# Finding the biaxial strain in the (0001) plane that gives Hf2Si3GeC4 (R3m) a chosen volume per atom

The question is this. At what biaxial strain in the (0001) plane does the volume per atom of Hf2Si3GeC4 (R3m) reach 14.3 Å³, within 0.1 Å³? We answer it with rev-vdW-DF2 calculations in VASP 6.6.1. Calculations can be run at -1.5, 0, +1.5 and +3 %, and at no other setting.

The first run is at 0 %. It gives 13.7 Å³. The result so far is too low. Physics gives a guide here: stretching a crystal usually gives it more volume. Following it, we choose +3 % and obtain 14.3 Å³. The result falls within the tolerance. No further runs are needed.